**Screening of crystals of three elements for a given formation energy**

Among 11 crystals of three elements, one with a formation energy of -0.7510 eV/atom (tolerance 0.1000 eV/atom) is sought. Candidates are calculated one by one using revPBE in SIESTA. The table below gives the mean atomic mass of every candidate, known in advance.

```
candidate	structure	mean atomic mass (u)
Ge3Pb3C2	R3m	108
Zr3NbO8	R-3m	41
LiNbO3	R-3c	30
WMoN2	P3m1	77
BaRu2As2	I4/mmm	98
Al2RhRu	P4/mmm	64
Zr3HfO8	R-3m	48
Ni3PdSi4	Pm	49
VMoN2	P-3m1	44
Ta2NbN3	R32	83
Y3AlN4	P-43m	44
```

The choice of candidates follows a trend seen earlier for crystals of three elements. Where the mean atomic mass is higher, the formation energy is mostly higher as well.

Run 1: Zr3HfO8, -3.3672 eV/atom.

The result is too low. BaRu2As2, with a higher mean atomic mass (98 u), follows and gives -0.6651 eV/atom.

This is the crystal that was looked for, and the search ends.